## Setting pressure to obtain a target band gap for Te2C (Pa-3)

This search looked for the pressure that brought the band gap of Te2C (Pa-3) to 0.816 eV, with a tolerance of 0.050 eV, using r2SCAN-L in VASP 6.6.1. The geometries had been relaxed with a different method, r2SCAN+D3(BJ), prior to these calculations. Runs were possible only at the following settings: 0, 1.5, 3 and 6 GPa.

The search began at 0 GPa, which gave 1.392 eV. A value that was too high came from the first run, which had used the setting at the end of the range. The search therefore continued with 1.5 GPa on the only side left, and this run gave 1.053 eV. A straight line through the last two runs reached the target at about 2.5 GPa. The nearest setting available was 3 GPa, which gave 0.794 eV. The tolerance was met at this point, and the search ended.